BeSe (zinc blende): the pressure that gives a wanted Young's modulus

Using VASP and PBEsol, we sought the pressure at which the Young's modulus of BeSe (zinc blende) comes to 150 GPa, with a tolerance of 1 GPa. The calculations are limited to 0, 4, 8 and 12 GPa.

A first calculation at 0 GPa yields 131 GPa.

Since the first run was already at an end of the range and came out too low, all remaining settings lie on one side. 4 GPa is next and gives 142 GPa.

A straight line through the last two runs reaches the target near 6.9 GPa. The nearest available setting, 8 GPa, gives 150 GPa.

The target, 150 GPa, is met within tolerance, and the search ends.